The question is which of 11 molybdenum-doped crystals that contain carbon comes within 0.040 % of a change in volume per atom of -0.339 %. Calculations with r2SCAN in the unnamed plane-wave code check one candidate at a time.

Each candidate already has a calculated distance to the site's neighbours. The values are these:

| candidate | crystal structure | defect | mean distance to neighbours (Å) |
|---|---|---|---|
| TiCrC2 | R-3m | Mo-doped, cell of 28 atoms | 2.115 |
| ZrTa4C5 | C2/m | Mo-doped, cell of 30 atoms | 2.272 |
| Ta2VC3 | Immm | Mo-doped, cell of 30 atoms | 2.211 |
| Zr5C3N2 | R-3m | Mo-doped, cell of 30 atoms | 2.301 |
| W2C | P-31m | Mo-doped, cell of 27 atoms | 2.116 |
| Zr3NbC2N2 | R-3m | Mo-doped, cell of 32 atoms | 2.260 |
| Zr2NbC2N | P-3m1 | Mo-doped, cell of 24 atoms | 2.272 |
| Nb2AlC | P6_3/mmc | Mo-doped, cell of 32 atoms | 2.152 |
| Hf2TiC3 | Cmmm | Mo-doped, cell of 24 atoms | 2.254 |
| HfTi2CN2 | Imm2 | Mo-doped, cell of 30 atoms | 2.232 |
| TaNbC2 | Cm | Mo-doped, cell of 24 atoms | 2.243 |

Earlier results for molybdenum-doped crystals that contain carbon show a trend: as the distance to the site's neighbours grows, the change in volume per atom mostly falls. This trend steers the choice of the next candidate. The first calculation treats Mo-doped Zr2NbC2N and yields -0.710 %. The value is too low. Next comes Mo-doped HfTi2CN2, with a smaller distance to the site's neighbours of 2.232 Å, and it gives 0.239 %. A straight line through the last two results puts the target at a distance to the site's neighbours of about 2.256 Å. Of the remaining candidates, Mo-doped Hf2TiC3 comes closest (2.254 Å) and gives -0.329 %. This is the crystal sought. The search takes three runs in all.